### Selection of a crystal from crystals that contain caesium by its minimum direct gap

Sought: a crystal among 11 crystals that contain caesium whose minimum direct gap is 1.22 eV, within 0.10 eV. The minimum direct gap is obtained with PBE in ABINIT 10.8.3, for one candidate at a time. The crystal structures had been relaxed with PBEsol before these calculations. The candidates are listed below together with their known mean atomic mass.

```
candidate           structure  mean atomic mass (u)
CsCdF3       cubic perovskite                 60.46
Cs3Sb                   Fm-3m                130.12
Cs2LiScCl6               R-3m                 53.04
Cs2LiGaCl6               R-3m                 55.52
Cs3TaO8                 I-42m                 58.97
CsAlO2                  Fd-3m                 47.97
CsCuO                    Cmcm                 70.82
CsRbPb2Cl6             P4/mmm                 84.55
Cs4HfSnCl12              R-3m                 69.68
CsInCl4              P4_2/nmc                 64.92
Cs2SnCl6                Fm-3m                 66.36
```

For crystals that contain caesium, earlier results indicate that the minimum direct gap mostly falls as the mean atomic mass rises. Candidates were therefore chosen on this basis.

For the first candidate, Cs2LiGaCl6, a value of 3.14 eV is found. Since the value is too high, a candidate with a higher mean atomic mass is chosen. CsRbPb2Cl6 (84.55 u) gives 1.96 eV. The last value lies above the target. Moving to a higher mean atomic mass, Cs3Sb (130.12 u) is calculated, and 1.17 eV is obtained. The target of 1.22 eV is matched within the tolerance by this crystal, and the search was closed after three runs.